We sought the strain along [110] under uniaxial stress at which the uniaxial stress of CuS (P4_2/mmc) reaches -0.05 GPa to within 0.01 GPa, using r2SCAN+D4 calculations in the unnamed code. Runs are available at -3, -1.5, +1.5 and +3 % and at no other settings.

The first run was performed at -3 % and gave 0.07 GPa. An extreme setting was used for the first run, and its value exceeded the target. The remaining candidates therefore all lay to one side of it. Moving to +1.5 % gave -0.05 GPa. With this value inside the tolerance, the search was concluded.